We seek the pressure at which Si7Ge (Pmm2) has a density of 2.844 g/cm³, to within 0.005 g/cm³. The answer comes from rSCAN calculations run in GPAW. Calculations are available only at 0, 1, 2, 3 and 4 GPa.

Starting at 1 GPa, the calculation returns 2.762 g/cm³. The value so far is too low. It is known that pressure raises the density. The next run therefore uses 3 GPa, which gives 2.817 g/cm³. Fitting a straight line through the last two runs suggests about 4.0 GPa. At 4 GPa, the nearest available setting, the value is 2.842 g/cm³. With this value the target is reached within the tolerance. The search is complete.